The task is to find the share of Pt replaced by Ni at which the volume per atom of AuPdPt2 (Pmm2) reaches 14.70 Å³, within 0.10 Å³, using MACE-MPA-0 calculations in MACE. The available settings were limited to 0, 25, 50, 75 and 100 %.

Starting at 50 %, the calculation gives 15.17 Å³. This is too high, and one run does not show which way to go, so a second run is made at 100 %. It gives 14.10 Å³. A straight line through the last two runs reaches the target at about 72 %. The nearest available setting is 75 %, which gives 14.65 Å³. This is within the tolerance, and the search ends after three runs.